Which of 13 crystals that contain zinc has a transverse speed of sound of 2.406 km/s, within 0.030 km/s? We calculate the transverse speed of sound one candidate at a time with PBE+D3 in SIESTA. We already have the mean atomic mass for all candidates, as listed below.

```
candidate           mean atomic mass (u)
ZnTe (zinc blende)                 96.49
Zn3CdSe4 (P3m1)                    78.05
MgZnAl4O8 (F-43m)                  23.26
ZnSnAs2 (I-42d)                    83.48
ZnO (wurtzite)                     40.69
ZnCdSeS (P3m1)                     72.21
Zn2TeSe (P3m1)                     84.33
ZnCu2GeSe4 (I-42m)                 72.62
Zn3CdO4 (P3m1)                     46.57
Zn4TeSe3 (P-43m)                   78.25
K4ZnAsP (R3m)                      46.81
ZnCu2GeTe4 (I-42m)                 96.94
ZnGeAs2 (I-42d)                    71.96
```

Among crystals that contain zinc, a higher mean atomic mass has mostly gone with a lower transverse speed of sound in earlier results. We use that to guide the choice.

1. Our first calculation is for ZnCdSeS and gives 1.934 km/s.
2. That is too low, so a crystal with a lower mean atomic mass is next: Zn3CdO4, whose mean atomic mass is 46.57 u. It gives 2.246 km/s.
3. Drawing a straight line through the last two points, the target should sit at a mean atomic mass near 33.42 u. The closest remaining candidate is ZnO at 40.69 u, which gives 2.390 km/s.

This is the crystal we were looking for, so the search stops here.